Using the unnamed code with r2SCAN, we go through 13 crystals that contain oxygen, one at a time, to find a minimum direct gap of 2.123 eV within 0.100 eV. Here is the formation energy of each candidate, as found in earlier calculations.

| candidate | structure | formation energy (eV/atom) |
|---|---|---|
| SrHfO3 | I4/mcm | −3.647 |
| YScCO | P6_3mc | −2.059 |
| LaSbO4 | Pbcn | −2.579 |
| MgZrAl2O6 | R32 | −3.243 |
| CaCo2O4 | Pmmn | −1.952 |
| MgSnO3 | R-3 | −2.309 |
| Lu2MgHfO6 | R3 | −3.620 |
| ZrHfO4 | P2_1/c | −3.723 |
| Ba2LiReO6 | Fm-3m | −2.592 |
| SrTiO3 | P6_3/mmc | −3.412 |
| Na2La2Sn3O10 | I4/mmm | −2.340 |
| W2MoO9 | Cmmm | −2.163 |
| ZnAlInO4 | R3m | −2.290 |

In earlier results for crystals that contain oxygen, formation energy and minimum direct gap mostly move in opposite directions: a higher formation energy tends to mean a smaller minimum direct gap.

First up is SrHfO3. Its minimum direct gap is 4.730 eV. We need to come down, so we try a higher formation energy: ZnAlInO4 at −2.290 eV/atom, which gives 2.419 eV. Linear estimate from the last two results: a formation energy of about −2.116 eV/atom. The nearest remaining candidate is W2MoO9, with −2.163 eV/atom, and it gives 1.333 eV. This search ends without a hit. The guiding rule, together with the three runs made, suggests a formation energy somewhere from −2.290 eV/atom to −2.163 eV/atom, yet every candidate left to try sits outside that range. The nearest value came from ZnAlInO4, at 2.419 eV.